Which of 9 crystals that contain magnesium has a formation energy of −1.3199 eV/atom, to within 0.0800 eV/atom? To answer this, the formation energy is calculated candidate by candidate with PBE, using Quantum ESPRESSO 7.5.

Values of the mean nearest-neighbour distance from earlier calculations are available for all candidates and are listed below.

```
candidate    structure  mean nearest-neighbour distance (Å)
MgBe3O4             Cm                                 1.69
LaMgTl           P-62m                                 3.15
MgNb2S6       P4_2/mnm                                 2.42
MgOsP2             R3m                                 2.32
Mg4ZnS5           C2/m                                 2.59
Mg7Te2Se2S3       Imm2                                 2.55
Mg2CrO4         I4/mmm                                 1.89
MgCd4O5            R3m                                 2.15
MgSnSb2            R3m                                 2.82
```

Since earlier results for crystals that contain magnesium show a higher formation energy mostly accompanying a larger mean nearest-neighbour distance, this relation serves as a guide in the search.

The calculation for MgSnSb2, the first candidate, yields −0.1015 eV/atom. The result is above the target, so we continue with MgCd4O5, a candidate with a smaller mean nearest-neighbour distance (2.15 Å), and obtain −1.2750 eV/atom. This crystal thus meets the target within the tolerance, which concludes the search after two runs.